**A crystal with a target longitudinal speed of sound from a set of crystals of space group Imm2 that contain tellurium**

Which of 9 crystals of space group Imm2 that contain tellurium has a longitudinal speed of sound of 2.875 km/s within 0.050 km/s is determined by Stillinger-Weber calculations in LAMMPS, one candidate at a time.

Earlier calculations provide the mean nearest-neighbour distances below for the candidates.

```
candidate   mean nearest-neighbour distance (Å)
Zn4HgTeSe4                               2.5044
ZnHg4Te5                                 2.7350
Zn3TeSeS                                 2.4575
Hg5Te4Se                                 2.7329
Cd2HgTe2S                                2.6807
Hg3TeSeS                                 2.6210
Cd3TeSeS                                 2.6188
ZnCd2Te3                                 2.7014
Hg5Te2Se2S                               2.6471
```

In crystals of space group Imm2 that contain tellurium, earlier results link a larger mean nearest-neighbour distance mostly to a lower longitudinal speed of sound. This trend guides which candidate comes next. The longitudinal speed of sound of Zn3TeSeS, the first candidate, comes out as 5.118 km/s. The result is too high. Next is ZnHg4Te5, whose mean nearest-neighbour distance is larger (2.7350 Å), giving 2.902 km/s. The search ends with ZnHg4Te5, whose value of 2.902 km/s meets the target, after two runs.